**Searching crystals of two elements for a chosen mean nearest-neighbour distance**

Among 12 crystals of two elements, one with a mean nearest-neighbour distance of 2.2519 Å within 0.0400 Å is the goal. We compute the mean nearest-neighbour distance candidate by candidate with optB88-vdW in SIESTA 5.4.2.

Each candidate's mean atomic mass is known in advance, as the following table shows.

```
candidate,mean atomic mass (u)
InAs (zinc blende),94.9
SnS (Cmcm),75.4
AsF5 (P6_3/mmc),28.3
HfN (rock salt),96.2
ZrHg3 (Cu3Au type),173.2
LiBr (wurtzite),43.4
TaGa (P4/mmm),125.3
IrO2 (Pa-3),74.7
BN (rock salt),12.4
SrO (zinc blende),51.8
MoN (P6_3mc),55.0
LiAl3 (Cu3Au type),22.0
```

Earlier results for crystals of two elements show that those with a higher mean atomic mass mostly have a larger mean nearest-neighbour distance, and this guides the choice of the next candidate. A calculation for IrO2, the first candidate, yields 2.0128 Å. Too low, so we pick a crystal with a higher mean atomic mass. The choice is HfN, at 96.2 u, which gives 2.2729 Å. This matches the target of 2.2519 Å, and the search stops after two runs.